Selecting from crystals with the zinc-blende structure by band gap

Which of 12 crystals with the zinc-blende structure has a band gap within 0.090 eV of 0.528 eV? Candidates are calculated one by one with PBE in FLEUR MaX-R8.1. The calculations use geometries relaxed earlier with PBEsol. The following table gives the known mean atomic mass of each candidate.

```
candidate  mean atomic mass (u)
HfC                        95.3
ZrC                        51.6
CdS                        72.2
MgS                        28.2
HgS                       116.3
InSb                      118.3
MnAs                       64.9
InBi                      161.9
ZnS                        48.7
GaN                        41.9
CuSe                       71.3
SiGe                       50.4
```

The candidates are crystals with the zinc-blende structure. For such crystals with the zinc-blende structure, earlier results link a higher mean atomic mass with a smaller band gap in most cases. The choice relies on this link.

InBi is calculated first and gives 0.000 eV.

The value falls short of the target, so the search moves to a lower mean atomic mass. InSb, at 118.3 u, gives 0.000 eV.

Below target. Next is HfC, chosen for its lower mean atomic mass (95.3 u), with the result 0.255 eV.

On a linear estimate, the target corresponds to a mean atomic mass of about 70.7 u. Among the candidates not yet tried, CuSe is closest with 71.3 u. Its result is 0.000 eV.

For CuSe, the result departs from the rule of thumb and moves away from the target. Factors besides mean atomic mass play a role here. The search proceeds. To bring the value up, ZrC is calculated next, with a lower mean atomic mass of 51.6 u. It yields 0.460 eV.

The value falls inside the tolerance. This is the crystal the search was for.